**Selection by mean nearest-neighbour distance among crystals of space group P-43m that contain arsenic**

This section searches 11 crystals of space group P-43m that contain arsenic for one whose mean nearest-neighbour distance is 2.557 Å, within 0.030 Å. Each candidate is calculated separately with r2SCAN in the unnamed plane-wave code. Known values of the mean atomic mass for all candidates are given in the table.

| candidate | mean atomic mass (u) |
|---|---|
| Cu4Sn4AsP3 | 74.7 |
| GaAl3As4 | 56.3 |
| B4AsN3 | 20.0 |
| In4As3P | 89.4 |
| Al4Sb3As | 68.5 |
| GaIn3As4 | 89.2 |
| Ga4AsN3 | 49.5 |
| Al4SbAs3 | 56.8 |
| Ga3InAs4 | 78.0 |
| Ga3AlAs4 | 67.0 |
| Mg3Cd3As4 | 71.0 |

In selecting candidates, use was made of the observation that crystals of space group P-43m that contain arsenic with a higher mean atomic mass mostly have a larger mean nearest-neighbour distance, according to earlier results. Mg3Cd3As4 is calculated first and gives 2.691 Å. Since the result is too high, Ga3AlAs4 is chosen next for its lower mean atomic mass of 67.0 u. Its calculated value is 2.454 Å. Since the result is too low, Al4Sb3As is chosen next for its higher mean atomic mass of 68.5 u. Its calculated value is 2.570 Å. As the result lies within the tolerance, the search ended with this crystal.